## NiPt3Si4 (Pm): finding the biaxial strain in the (010) plane that gives the wanted volume per atom

I looked for the biaxial strain in the (010) plane that gives NiPt3Si4 (Pm) a volume per atom of 14.44 Å³, allowing 0.03 Å³ either way. The calculations use PBE in CP2K. The available runs cover -2, -1, 0, +1 and +2 % and nothing in between.

Starting at 0 %, I obtain 14.59 Å³. With the value too high, I used what is known from physics: stretching a crystal usually gives it more volume. That pointed me to −1 %, and the run gave 14.45 Å³. This lies close enough to the target of 14.44 Å³, and I stopped after two runs.